Step by step: matching a target Young's modulus among crystals that contain sulfur

Among 12 crystals that contain sulfur, we look for one whose Young's modulus comes to 77 GPa, allowing 2 GPa either way. We calculate the Young's modulus with LDA in CP2K, one crystal at a time. Before we begin, it helps to look at the volume per atom of each candidate. The values come from earlier calculations and are shown below.

| candidate | structure | volume per atom (Å³) |
|---|---|---|
| Mg2HgSeS2 | P3m1 | 24.32 |
| Se3S | Im-3m | 20.12 |
| CdHgSeS | Pmm2 | 26.16 |
| In2Se2S | P-3m1 | 23.78 |
| Hg5Se2S3 | R3m | 26.09 |
| Zn4SeS3 | P-43m | 19.45 |
| ZrS2 | CdI2 type | 20.91 |
| Mg2Cd2Te2SeS | Pmm2 | 28.91 |
| Na3PS4 | I-43m | 19.70 |
| GaSBr | Pmmn | 21.89 |
| Ga2CdS4 | spinel | 19.53 |
| GeSnS2 | P4/mmm | 20.91 |

Earlier results for crystals that contain sulfur show that those with a larger volume per atom mostly have a lower Young's modulus. We can use this to guide our choice among the candidates. Our first choice is Na3PS4, and the calculation gives 39 GPa. Too low, so next comes Zn4SeS3 with a smaller volume per atom of 19.45 Å³, giving 94 GPa. To bring the value down, a crystal with a larger volume per atom is needed. Ga2CdS4, with a volume per atom of 19.53 Å³, gives 77 GPa. We can stop here: this crystal meets the target of 77 GPa.